This section determines the strain along [100] under uniaxial stress required for ZrTi2NbSi8 (Pm) to reach a volume per atom of 15.102 Å³ within 0.010 Å³. All runs were performed in VASP 6.6.1 at the PBE level. Calculations are available only at -2, -1, 0, +1 and +2 %.

The first setting tested was -1 %, giving 15.080 Å³.

Because stretching a crystal usually gives it more volume, a result that is too low indicates on which side the next setting lies. +1 % was therefore run, giving 15.198 Å³.

With the target between the values at -1 % and +1 %, an intermediate setting of 0 % was chosen. This yielded 15.139 Å³.

No setting meets the target. The target of 15.102 Å³ lies between the results for the neighbouring settings -1 % and 0 %, but neither is within the tolerance. The closest result, 15.080 Å³, was obtained with -1 %. Linear interpolation between the two results reaches the target at about -0.6 %.

The following table collects every run described in this section, ordered as they were made.

```
strain (%),volume per atom (Å³)
-1,15.080
1,15.198
0,15.139
```